Going through crystals of space group P6_3/mmc for one with the wanted minimum direct gap

Task: among 10 crystals of space group P6_3/mmc, find one with a minimum direct gap of 1.79 eV to within 0.07 eV. Candidates are calculated one after another with LDA in FLEUR. All geometries had been relaxed with r2SCAN before this step.

For guidance, the mean atomic mass of each candidate, already known:

| candidate | mean atomic mass (u) |
|---|---|
| Li2S | 15.3 |
| MgWN2 | 59.0 |
| LiNbO2 | 33.0 |
| Li3N | 8.7 |
| YAlO3 | 32.8 |
| Li3Sb | 35.6 |
| ZnWN2 | 69.3 |
| MgMoN2 | 37.1 |
| LiO | 11.5 |
| Li3P | 12.9 |

Earlier results for crystals of space group P6_3/mmc show that those with a higher mean atomic mass mostly have a smaller minimum direct gap, which helps pick the next candidate.

MgMoN2 goes first and gives 1.58 eV. That falls short. Trying a lower mean atomic mass with YAlO3 (32.8 u) gives 3.94 eV. Going by a linear estimate, the target sits at a mean atomic mass of about 36.7 u. We ran Li3Sb (35.6 u), the closest left, and got 1.78 eV. This is the crystal we were looking for, found after three runs.